Calculations with PBEsol in GPAW 26.7.0 are used to find, among 10 crystals of space group Cm that contain arsenic, one whose effective hole mass is 0.14 mₑ within 0.01 mₑ. Candidates are taken one at a time.

Earlier calculations provide the minimum direct gap of every candidate, as listed in the following table.

```
candidate     minimum direct gap (eV)
Al7GaSb4As4                     0.457
K3Na3Cu6As4                     0.730
Al4As3P                         1.687
Al6Sb3AsP2                      0.398
Al3Ga3Sb4As2                    0.420
Al2SbAs                         0.612
Ga2AsP                          0.950
Al5SbAs4                        1.183
Al2In3SbAs4                     0.311
Al2In2BAs5                      0.350
```

In earlier results for crystals of space group Cm that contain arsenic, a larger effective hole mass was mostly found where the minimum direct gap was larger. This relation, limited to crystals of space group Cm that contain arsenic, is used to select candidates. The first calculation, for Al4As3P, yields 0.31 mₑ. Since the result exceeds the target, Al5SbAs4 is chosen next for its smaller minimum direct gap of 1.183 eV. Its value is 0.37 mₑ. The result for Al5SbAs4 moved away from the target, against the rule of thumb, so minimum direct gap is not all that counts. The search continues. Since the result exceeds the target, Al3Ga3Sb4As2 is chosen next for its smaller minimum direct gap of 0.420 eV. Its value is 0.14 mₑ. The search therefore ends here, after three runs, with this crystal as the answer.